Using rev-vdW-DF2 in VASP, I looked for the pressure that brings the mean nearest-neighbour distance of AlBAsN (R3m) to 1.788 Å, to within 0.001 Å. I should say that runs are possible at 0, 2, 4 and 6 GPa and at nothing in between.

The first run, at 0 GPa, gave 1.800 Å.

The value so far is too high. Since pressure usually brings the atoms closer together, the next setting belongs on the side that corrects this, so I tried 4 GPa, which gives 1.788 Å. This result is close enough to 1.788 Å, so no further runs are needed. The search took two runs in total.